What biaxial strain in the (0001) plane gives CuAgCl2 (P3m1) the density we want?

The question here is which biaxial strain in the (0001) plane brings the density of CuAgCl2 (P3m1) to 4.28 g/cm³, within 0.01 g/cm³. We answer it with PET-OMat-S calculations in UPET. The choice is limited to the settings that can actually be calculated, namely -2.4, -1.2, 0, +1.2 and +2.4 %.

The search opens at 0 %, with a result of 4.38 g/cm³. With the current value too high, we can use a simple physical fact. Stretching a crystal usually lowers its density. Following this, the search moves to +1.2 % and obtains 4.33 g/cm³. The last two runs, joined by a straight line, reach the target at roughly +2.4 %. So the next run is at +2.4 %, the nearest setting available, giving 4.28 g/cm³. With this result inside the tolerance, the search is complete after three runs.